The aim here is a volume per atom of 18.4 Å³ for CSO (R3m), to within 0.2 Å³, by adjusting the pressure. Each trial is a calculation with HSE06+D3 in VASP. The calculations can only be carried out at a fixed set of settings, namely 0, 0.5, 1 and 2 GPa.

The search opens at 0 GPa, with a result of 22.9 Å³. The value so far is too high. Since pressure lowers the volume per atom, the next setting to try is 1 GPa, on the side this points to. It gives 20.0 Å³. Following a straight line through the latest two runs leads to roughly 1.55 GPa. At 2 GPa, the closest setting, the value is 18.5 Å³. This result is within the tolerance, which brings the search to an end.